The task is to pick from 10 crystals that contain sulfur the one whose density is 4.7 g/cm³, to within 0.2 g/cm³. Each candidate in turn is calculated with vdW-DF-cx, using SIESTA. We already have the mean atomic mass for all candidates. The table lists it.

| candidate | structure | mean atomic mass (u) |
|---|---|---|
| Sb4SeS5 | P2_1/m | 72.63 |
| TiS3 | P2_1/m | 36.01 |
| Ag3AsS3 | R3c | 70.67 |
| WMoS4 | Cm | 68.01 |
| BiAsS2 | P3m1 | 87.01 |
| ReSeS | P-3m1 | 99.08 |
| Nb2PdS6 | C2/m | 53.84 |
| CdHgSeS | P3m1 | 106.01 |
| W4Te3S5 | Pm | 106.54 |
| ZnAg2SnS4 | I-42m | 66.01 |

In crystals that contain sulfur, a higher mean atomic mass tends to come with a higher density. Earlier results show this, and it steers the next pick.

The first calculation, for W4Te3S5, gives a density of 8.6 g/cm³. The value is too high. Next comes Nb2PdS6, whose mean atomic mass is lower, at 53.84 u. It gives 4.7 g/cm³. This is the crystal we looked for.